A screen of crystals of space group C2/m by minimum direct gap

Here the question is which of 11 crystals of space group C2/m gives a minimum direct gap of 1.262 eV. A deviation of 0.100 eV is allowed. The minimum direct gap is calculated candidate by candidate, using TPSS in VASP.

We start from known values. Earlier calculations give the mean nearest-neighbour distance of all candidates, listed here.

```
candidate   mean nearest-neighbour distance (Å)
Zn2GeSn2O8                                 1.96
InAu7O4                                    2.09
Al3InO6                                    1.84
In2Si2O7                                   1.73
Ta2O5                                      1.89
Ga2O3                                      1.88
Cd2GeSn2O8                                 2.01
Ga2Si2O7                                   1.69
Si2Ge                                      2.38
Mg2GeSn2O8                                 1.96
Pb6SeS5                                    2.98
```

Earlier results cover crystals of space group C2/m. In them, the minimum direct gap is mostly smaller where the mean nearest-neighbour distance is larger. This helps decide which candidate to try.

The search begins with In2Si2O7. The minimum direct gap is 2.942 eV. This lies above the target. A larger mean nearest-neighbour distance should help. InAu7O4 is taken next, with a mean nearest-neighbour distance of 2.09 Å. The result is 0.672 eV. Use a straight line through the two latest results. It suggests a mean nearest-neighbour distance of about 2.00 Å. The nearest candidate left is Cd2GeSn2O8, at 2.01 Å. It gives 0.827 eV. A linear estimate points to a mean nearest-neighbour distance of roughly 1.79 Å. Of the remaining crystals, Al3InO6 is closest, with 1.84 Å. The calculation gives 3.432 eV. The result is above the target. A crystal with a larger mean nearest-neighbour distance is needed. Zn2GeSn2O8 has a mean nearest-neighbour distance of 1.96 Å, and it gives 1.318 eV. This is the crystal we were looking for.